The density of ZrTi3O8 (Cm) is to be brought to 3.797 g/cm³, within 0.006 g/cm³, by adjusting the biaxial strain in the (100) plane. Each setting is calculated with PET-OMat-S using UPET 0.3.1. Calculations are available only at the following settings: 0, +0.8, +1.6 and +2.4 %.

At 0 %, the first run yields 3.874 g/cm³. As the result to date is too high, and because stretching a crystal usually lowers its density, the search moves to +0.8 %. This gives 3.843 g/cm³. The step was in the right direction but fell short. A run further on, at +1.6 %, yields 3.814 g/cm³. The last two runs, joined by a straight line, point to about +2.07 %. The nearest setting that can be used is +2.4 %, giving 3.784 g/cm³. No setting meets the tolerance. The neighbouring settings +1.6 % and +2.4 % give results on either side of the target of 3.797 g/cm³, but neither is close enough. The nearer is +2.4 %, at 3.784 g/cm³, and linear interpolation between the two places the target at about +2.05 %.